## Tuning the density of SiGe3 (P-6m2) through the strain along [0001] under uniaxial stress

To find the strain along [0001] under uniaxial stress at which SiGe3 (P-6m2) attains a density of 4.59 g/cm³, within 0.01 g/cm³, we performed a series of LDA calculations with VASP. Since runs are possible only at -3, -1.5, 0, +1.5 and +3 %, the answer is restricted to these values.

We began at 0 %, where the calculation yields 4.69 g/cm³. It is known that stretching a crystal usually lowers its density. As the current result was too high, this pointed to +3 % as the next setting, and the run there gave 4.59 g/cm³. The result is thus within the tolerance, and the search concluded after two runs in total.